## Biaxial strain in the (001) plane as a means of setting the mean nearest-neighbour distance of Al4SbAs2P (Pmm2)

We seek the biaxial strain in the (001) plane at which the mean nearest-neighbour distance of Al4SbAs2P (Pmm2) equals 2.4596 Å to within 0.0010 Å. The calculations use PBEsol as implemented in VASP 6.6.1. Runs are limited to 0, +1, +2 and +3 %, and no intermediate settings are available.

Starting at 0 %, we obtain 2.4441 Å.

Physically, stretching a crystal usually moves its atoms apart. As the value so far is too low, the next run was made with +2 %, which yields 2.4589 Å.

The deviation from the target is now within the tolerance. In all, two runs were made.